We search for the biaxial strain in the (001) plane that brings the band gap of GeO2 (rutile) to 1.439 eV, allowing 0.006 eV, using PBEsol in VASP. Only the settings 0, +0.5, +1 and +1.5 % can be computed, and the search is restricted to them.

The search begins at +1 %, which gives 1.474 eV. Too high, but a single run does not tell us the direction. At +1.5 % the result is 1.437 eV. That meets the target of 1.439 eV within the tolerance. The search ends after two runs. By interpolation, the setting for exactly 1.439 eV lies near +1.473 %.